Using PBEsol in VASP 6.6.1, we search for the share of As replaced by Al at which the density of states near the Fermi level of TaNb2MoAs8 (Cm) equals 0.312 states/eV per atom within 0.004 states/eV per atom. Only the settings 0, 4.17, 6.25 and 12.5 % are available for runs.

Run 1 at 0 % gives 0.289 states/eV per atom. Result of the first run: too low, at the end of the range of settings. The search therefore continues on the one remaining side, with 4.17 %, which gives 0.294 states/eV per atom. The step helped but fell short, so we go further, to 12.5 %, which gives 0.378 states/eV per atom. A linear estimate from the last two runs puts the target near 6.0 %. We run at 6.25 %, the closest available setting, and get 0.311 states/eV per atom. This is close enough to the target, and the search ends after four runs.